We want the volume per atom of SiCO4 (Cmmm) to come to 6.79 Å³, give or take 0.03 Å³, and we look for the pressure that does this. Each run is an LDA calculation in VASP. Only 0, 5, 10, 15 and 20 GPa can be chosen as settings for a run.

The first run, at 0 GPa, gives 7.02 Å³. The current value is too high, and since pressure lowers the volume per atom, we choose 5 GPa for the next run. It yields 6.80 Å³. That is within the tolerance, and the search ends here.